Aim of this experiment: find, among 9 crystals that contain selenium, one with a density of 5.253 g/cm³ (tolerance 0.080 g/cm³). Method: PBE in VASP, one candidate after the other.

The following table gives the known mean atomic mass of the candidates.

```
candidate             mean atomic mass (u)
MgZn3Se3S (P2_1)                      61.2
ZnBe2Te2Se (P-4m2)                    69.6
Ca2Se (P-4m2)                         53.0
In2Se (antifluorite)                 102.9
SnSe2 (P4_2/mnm)                      92.2
SnSe (I4mm)                           98.8
PdSn2Se5 (I4/mcm)                     92.3
BeSe3 (I4/mmm)                        61.5
Sb2Se3 (P4_2/nnm)                     96.1
```

Earlier results for crystals that contain selenium show that those with a higher mean atomic mass mostly have a higher density. This guides the choice of the next candidate.

1. The first calculation, for MgZn3Se3S, gives 4.317 g/cm³.
2. Since we are below the target, we move to a higher mean atomic mass. ZnBe2Te2Se, at 69.6 u, gives 4.462 g/cm³.
3. The result is below the target. We therefore choose a candidate with a higher mean atomic mass, namely SnSe2 (92.2 u), and obtain 5.284 g/cm³.

That meets the target of 5.253 g/cm³, so the search stops with this crystal.